# Finding a crystal with a given density among crystals that contain neodymium

Which of 10 crystals that contain neodymium has a density of 4.3 g/cm³, within 0.2 g/cm³? Calculations in VASP with PBE answer this, one candidate after another.

Before the search, the mean atomic mass is known for all candidates. Here are the values.

```json
[
  {"candidate": "Nd2RhSb2", "structure": "P-3m1", "mean atomic mass (u)": 126.98},
  {"candidate": "NdHf", "structure": "P4/nmm", "mean atomic mass (u)": 161.37},
  {"candidate": "NdAl2S", "structure": "P4mm", "mean atomic mass (u)": 57.57},
  {"candidate": "Nd2BeCl", "structure": "Cmmm", "mean atomic mass (u)": 83.24},
  {"candidate": "KNd2Sb3", "structure": "Pmm2", "mean atomic mass (u)": 115.48},
  {"candidate": "Nd2Y2Cl", "structure": "P6/mmm", "mean atomic mass (u)": 100.35},
  {"candidate": "NdHf", "structure": "Fd-3m", "mean atomic mass (u)": 161.37},
  {"candidate": "NdAg3Sb2", "structure": "P6/mmm", "mean atomic mass (u)": 118.56},
  {"candidate": "NdPbI4", "structure": "P4/mmm", "mean atomic mass (u)": 143.17},
  {"candidate": "NdHf", "structure": "I4/mmm", "mean atomic mass (u)": 161.37}
]
```

For crystals that contain neodymium, earlier results link mean atomic mass and density. When the mean atomic mass is higher, the density is mostly higher as well. This guides the search.

First, NdHf (Fd-3m) is calculated. Its density is 9.8 g/cm³. This is above the target. A lower mean atomic mass should help. Nd2BeCl has a mean atomic mass of 83.24 u, and its result is 4.2 g/cm³. The result lies within the tolerance. So this is the crystal sought.